The aim is to find the biaxial strain in the (0001) plane at which the density of ZnS (wurtzite) reaches 4.318 g/cm³, to within 0.008 g/cm³. This is determined from calculations with PBEsol+D3(BJ) in VASP 6.6.1. The settings open to calculation are limited to 0, +1, +2 and +3 %.

The first run, at +2 %, gives 4.203 g/cm³.

At this stage the result is too low. It is known that stretching a crystal usually lowers its density, so the search moved to 0 %, which gave 4.318 g/cm³. As this is within the tolerance around the target, the search ends.